**Target band gap of Sc2Ge2O7 (C2/m) and the corresponding biaxial strain in the (100) plane**

This memo sets out a search for the biaxial strain in the (100) plane giving Sc2Ge2O7 (C2/m) a band gap of 4.521 eV within 0.010 eV, using TPSS calculations in VASP. The geometries used here are those obtained from an earlier relaxation with HSE06. Runs are limited to -1.5, -0.75, 0, +0.75 and +1.5 %, and no intermediate settings are available.

Starting at −0.75 %, the value obtained is 4.778 eV.

This is too high, and a single run does not show which way to go, so a second run was made at −1.5 %. It gives 4.799 eV.

Wrong direction: the next run was therefore at +0.75 %, on the opposite side, and gives 4.628 eV.

The last two runs, joined by a straight line, point to about +2.16 %. The run at +1.5 %, the nearest available, gives 4.518 eV.

This is within tolerance of the target, so the search ends after four runs.